Out of 12 crystals that contain tin, I looked for one with a longitudinal speed of sound of 6.4 km/s, within 0.1 km/s. Each candidate was calculated in turn using SevenNet-l3i5+D3(BJ) in SevenNet 0.13.0. For each of the candidates, the volume per atom is known from previous calculations. These values are given below.

\begin{tabular}{lrr}
\hline
candidate & structure & volume per atom (Å³) \\
\hline
CdSnO3 & R32 & 13.267 \\
TiSnPb2O6 & P4/mmm & 13.030 \\
Ba3HfSn2O9 & P-3m1 & 14.465 \\
HfZn2SnO6 & Cm & 12.453 \\
Ca2HfSnO6 & P2\_1/c & 12.650 \\
NaSn2BiO6 & P4/mmm & 13.269 \\
Ba2SnPbO6 & Fm-3m & 15.350 \\
Ge3Sn3N8 & Imm2 & 11.774 \\
Hf2SiSnO8 & I-4m2 & 12.020 \\
ZnSn2O3 & Cmm2 & 17.214 \\
BaSr3Sn4O8 & P1 & 17.891 \\
SiGe2Sn3N8 & Cm & 11.462 \\
\hline
\end{tabular}

Previous results indicate that, for crystals that contain tin, those with a larger volume per atom tend to have a lower longitudinal speed of sound. I used this to select the candidates. For the first candidate, SiGe2Sn3N8, the longitudinal speed of sound is 7.2 km/s. Since the result is too high, I moved to TiSnPb2O6, whose volume per atom is larger at 13.030 Å³, and this gives 5.6 km/s. The last two results give a linear estimate of about 12.246 Å³ for the volume per atom. Among those left, HfZn2SnO6 comes nearest at 12.453 Å³, and its result is 5.1 km/s. HfZn2SnO6 gives a result further from the target, which goes against the rule of thumb and shows that the volume per atom is not all that counts. The search continues below. Since the result is too low, I moved to Ge3Sn3N8, whose volume per atom is smaller at 11.774 Å³, and this gives 6.8 km/s. A linear estimate based on the last two results suggests a volume per atom of about 11.934 Å³. Of the remaining crystals, Hf2SiSnO8 (12.020 Å³) lies nearest to this, and its result is 6.4 km/s. The result is within the tolerance of the target, which means this is the crystal being looked for. The search took five runs.